For SrF2 (fluorite), the band gap depends on the pressure. Runs with G0W0@PBE in VASP find the pressure that gives 10.082 eV, within 0.030 eV. The structures used here come from a relaxation with PBE. That step came first. Calculations can be done at 0, 2, 4, 6 and 8 GPa and at no other setting.

The search starts at 0 GPa. The result is 9.943 eV.

The first run used a setting at one end of the range. Its value was too low. Only settings on one side remain. The next run uses 2 GPa. It gives 10.089 eV.

This is within the tolerance. The search ends.

Interpolation between the runs puts exactly 10.082 eV at about 1.90 GPa.